Volume per atom of PbSe (rock salt) as a function of pressure

This section searches for the pressure that gives PbSe (rock salt) a volume per atom of 28.98 Å³, with a tolerance of 0.06 Å³. All runs use PBE, as implemented in the unnamed plane-wave code. Calculations are available only at -2, -1, 0, 0.9, 1.8, 2.1, 3, 4.2, 4.5, 7, 18, 22.5, 45, 50, 60, 75 and 100 GPa.

At 0 GPa, the first run yields 30.05 Å³. It is known that pressure lowers the volume per atom. With the value so far too high, the search moves to 1.8 GPa, which yields 28.99 Å³. With this result inside the tolerance, the search is complete after two runs.